## Share of S replaced by Se as a means of setting the band gap of TaCu3S4 (P-43m)

At which share of S replaced by Se does the band gap of TaCu3S4 (P-43m) reach 1.562 eV, within 0.010 eV? Calculations with LDA in SIESTA are used to answer this. For the structures themselves, a prior relaxation with PBEsol was used. Calculations are available at 0, 25, 50, 75 and 100 % and at no other settings.

We begin at 0 %, where the calculation yields 1.887 eV.

The first run was placed at one end of the range of settings, and its result came out too high. Only settings on one side are left to try, so the search moves to 50 %, which gives 1.658 eV.

According to a straight line through the two most recent results, the target lies at about 71 %. Since the nearest setting available is 75 %, the next run is made there and gives 1.588 eV.

The last step went in the right direction but not far enough, so the next run goes further, to 100 %. It gives 1.559 eV.

That is close enough to the target of 1.562 eV, so no further run is needed.